## KI (rock salt): choosing the pressure to reach a target change in volume per atom

This section describes a search: at which pressure does the change in volume per atom of KI (rock salt) come to -17.393 %, within 0.700 %? The calculations were done with r2SCAN, using GPAW 26.7.0. We can run the calculation at 2, 4, 6 and 8 GPa, and at no other setting.

The search begins at 6 GPa, with a result of -22.303 %. The value is below the target. With only one point we cannot tell the direction, so we try 8 GPa next and get -25.899 %.

A linear estimate from the last two runs puts the target near 3.3 GPa. We run at 4 GPa, the closest setting available, and get -17.649 %. This meets the target of -17.393 % within the tolerance, so no further runs are needed.

The table below lists all of the runs described above, in the order in which they were made.

```
pressure (GPa)  change in volume (%)
6                            -22.303
8                            -25.899
4                            -17.649
```